### Search over biaxial strain in the (001) plane for a chosen mean nearest-neighbour distance of TiMoH (Amm2)

The question was at which biaxial strain in the (001) plane the mean nearest-neighbour distance of TiMoH (Amm2) would be 1.907 Å, with a tolerance of 0.001 Å. It was answered by runs with PBEsol in VASP 6.6.1. Calculations could be carried out only at -2.4, -1.6, -0.8 and 0 %.

Starting at 0 %, the calculation returned 1.915 Å. It was known that stretching a crystal usually moves its atoms apart. As the value was too high, -1.6 % was chosen next, and it gave 1.901 Å. A straight line through the last two runs reached the target at about -0.91 %. The nearest available setting, -0.8 %, gave 1.907 Å. With this value inside the tolerance, the search was complete after three runs.

All runs were recorded in the table below, in the order in which they were carried out.

| strain (%) | mean nearest-neighbour distance (Å) |
|---|---|
| 0 | 1.915 |
| -1.6 | 1.901 |
| -0.8 | 1.907 |